## How we set the mean nearest-neighbour distance of HfTi3Si8 (C222) by changing the biaxial strain in the (001) plane

We wanted to find the biaxial strain in the (001) plane at which HfTi3Si8 (C222) had a mean nearest-neighbour distance of 2.5422 Å, give or take 0.0040 Å. For that we ran PBE in VASP 6.6.1. Only the settings -3.6, -2.4, -1.2 and 0 % are admissible for the calculations.

Our first try was at −3.6 %, which came out at 2.4849 Å. Since stretching a crystal usually moves its atoms apart, and our value was too low, we went to −1.2 % next. It came out at 2.5407 Å. That fell inside the tolerance, and we were done after two runs.